# Films that contain scandium screened for a given minimum direct gap

Calculations with HSE06 in the unnamed plane-wave code were made, one candidate at a time, to find which of 8 films that contain scandium had a minimum direct gap of 4.75 eV within 0.10 eV. The candidates, with their mean nearest-neighbour distance from earlier calculations, were as follows.

| candidate | crystal structure | film | mean nearest-neighbour distance (Å) |
|---|---|---|---|
| Sc6TeO12(11-20) | R-3 | 9.2 Å | 1.958 |
| ScInSe2(11-20) | R3m | 9.6 Å | 2.673 |
| ScZrTaO6(100) | P4_2nm | 9.6 Å | 1.951 |
| ScVO4(001) | I4_1/a | 5.3 Å | 1.759 |
| ScInS2(11-20) | P6_3/mmc | 7.3 Å | 2.582 |
| ScHfTaO6(100) | P4_2nm | 4.8 Å | 1.909 |
| Sc2TeS2(010) | Immm | 10.1 Å | 2.568 |
| Sr2ScBiO6(11-20) | R-3 | 5.8 Å | 2.078 |

Among films that contain scandium, earlier results had shown that the minimum direct gap was mostly smaller where the mean nearest-neighbour distance was larger. The candidates were picked with this in mind.

First, ScInSe2(11-20) was calculated: 1.42 eV. The value was below the target. A smaller mean nearest-neighbour distance was needed, and ScZrTaO6(100), at 1.951 Å, gave 5.21 eV. From the last two results, a linear estimate placed the target near a mean nearest-neighbour distance of 2.039 Å. The candidate closest to this, Sr2ScBiO6(11-20) with 2.078 Å, gave 3.09 eV. A linear estimate from the last two results pointed to a mean nearest-neighbour distance of about 1.979 Å. The nearest remaining candidate was Sc6TeO12(11-20) (1.958 Å), which gave 4.66 eV. This was the crystal that was sought, and the search stopped after four runs.